## Finding the pressure at which MgV2O6 (C2/m) reaches a target minimum direct gap

The aim of this search is to find the pressure at which the minimum direct gap of MgV2O6 (C2/m) reaches 3.614 eV, within 0.002 eV. Each setting is checked by a calculation with HSE03 in VASP. Before these calculations, the crystal structures had been relaxed with a different method, PBEsol. The available settings are 0, 2, 4 and 8 GPa, and runs at any other setting are not possible.

The search begins at 8 GPa, where the calculation gives 3.608 eV. With the starting setting at the edge of what is available and its result below the target, the search can only proceed in one direction. It moves to 2 GPa, where the calculation returns 3.627 eV. The runs at 2 GPa and 8 GPa fall on either side of the target, so 4 GPa is tried between them, giving 3.613 eV. Since the result falls inside the tolerance, the search is complete after three runs.